# Biaxial strain in the (0001) plane and the volume per atom of Al4Te2SeS (P3m1)

For Al4Te2SeS (P3m1), the biaxial strain in the (0001) plane is varied until the volume per atom lies within 0.05 Å³ of 25.99 Å³. The volume per atom at each setting is calculated with PBE+D3(BJ) in VASP 6.6.1. Runs are available only at -1.6, -0.8, 0, +0.8 and +1.6 %.

The search starts at -0.8 %, where the value is 26.27 Å³. Because stretching a crystal usually gives it more volume, a value that is too high calls for a move toward -1.6 %. That run gives 25.98 Å³. The value falls inside the tolerance, and the search ends here.